Screening crystals of space group I-42d by effective hole mass

I looked for a crystal among 8 crystals of space group I-42d with an effective hole mass of 0.24 mₑ within 0.02 mₑ, calculating one candidate at a time with r2SCAN in VASP 6.6.1. The minimum direct gap for each candidate, from earlier calculations:

| candidate | minimum direct gap (eV) |
|---|---|
| LiGaSe2 | 2.70 |
| AgInTe2 | 0.53 |
| NaInS2 | 2.54 |
| SnSe2 | 1.68 |
| Hf2InPt2Sb | 1.02 |
| BeGeN2 | 3.84 |
| NaInO2 | 1.92 |
| NaInSe2 | 1.96 |

Earlier results for crystals of space group I-42d show that those with a larger minimum direct gap mostly have a larger effective hole mass. I used this to choose the candidates.

The search begins with NaInSe2, whose effective hole mass is 0.57 mₑ. Since the value is too high, the next choice is AgInTe2, whose minimum direct gap is smaller at 0.53 eV. The result is 0.14 mₑ. A linear estimate through the last two results puts the minimum direct gap at about 0.86 eV. The nearest remaining crystal, Hf2InPt2Sb at 1.02 eV, gives 0.39 mₑ. The search is finished without a match. Going by the results so far and the rule that guided the search, the minimum direct gap of the wanted crystal should lie between 0.53 eV and 1.02 eV, and none of the untried candidates lies in that range. The closest result was that of AgInTe2, at 0.14 mₑ. This took three runs in total.